Density of RuAs2 (Pnnm) as a function of pressure

For RuAs2 (Pnnm), the pressure is varied until the density reaches 8.541 g/cm³, within 0.010 g/cm³. Each value comes from PBEsol in Quantum ESPRESSO. Only the settings 0, 2, 4 and 6 GPa are available for runs.

At 0 GPa, the calculation gives 8.357 g/cm³. The value so far is too low. Since pressure raises the density, the next setting is 2 GPa, which gives 8.454 g/cm³. The last two runs, joined by a straight line, point to about 3.8 GPa. The closest setting we can use is 4 GPa, giving 8.548 g/cm³. This meets the target of 8.541 g/cm³ within tolerance, and the search ends after three runs in total.